Which of 11 crystals of three elements has a Sommerfeld coefficient of 6.85 mJ/(K²·mol of atoms), within 0.08 mJ/(K²·mol of atoms)? We calculate the Sommerfeld coefficient for one candidate at a time with PBEsol+DMFT in w2dynamics. The calculations start from structures that had already been relaxed with r2SCAN. The calculations assume a paramagnet at 600 K. For each candidate, the quasiparticle mass enhancement is available from previous calculations and is listed below.

| candidate | mass enhancement |
|---|---|
| Ti5SeS3 (Cm) | 1.3 |
| Ti3PO2 (P-3m1) | 1.4 |
| TiIrO3 (R3c) | 2.1 |
| TiAl10W (P312) | 1.2 |
| W2Mo4Si3 (C2) | 1.1 |
| Ti2GeC (P6_3/mmc) | 1.1 |
| Ti2InW (P4/mmm) | 1.1 |
| Ta3MoSi2 (Fmm2) | 1.0 |
| TiV3N4 (Pm-3m) | 1.8 |
| ZrTiO2 (P321) | 1.2 |
| NiPdSn4 (P4/mmm) | 1.1 |

For crystals of three elements, earlier results suggest that the Sommerfeld coefficient is mostly larger where the quasiparticle mass enhancement is larger. We let this guide the search. Starting with Ti2GeC, we get 1.26 mJ/(K²·mol of atoms). To bring the result up, we choose TiIrO3, whose quasiparticle mass enhancement is larger at 2.1. The calculation gives 6.90 mJ/(K²·mol of atoms). So this is the crystal in question, and no further candidates need to be checked.